Goal for TaNbPtRu5 (Pmm2): find the biaxial strain in the (001) plane at which its mean nearest-neighbour distance reaches 2.735 Å, within 0.003 Å. We calculate this with PBE in VASP. The available settings are limited to -3, -2, -1 and 0 %, and the answer must be sought among these.

At -3 % the first run comes out at 2.681 Å. The value so far is too low. Since stretching a crystal usually moves its atoms apart, the next run uses -2 %, which gives 2.709 Å. The linear estimate says about -1.1 %. We ran the nearest available setting, -1 %, and got 2.733 Å. Close enough to 2.735 Å, so we're done.